The goal is a volume per atom of 11.028 Å³ for Si7SnC8 (Cm), within 0.020 Å³. The setting varied is the strain along [001] under uniaxial stress. Calculations use PBE in VASP 6.6.1. The available settings are limited to -4.5, -3, -1.5 and 0 %.

The search starts at 0 %. The result is 11.152 Å³. The value so far is too high. Since stretching a crystal usually gives it more volume, the next setting is taken from the side this points to. That setting is −1.5 %. It gives 11.037 Å³. The target of 11.028 Å³ is reached within the tolerance. The search stops after two runs.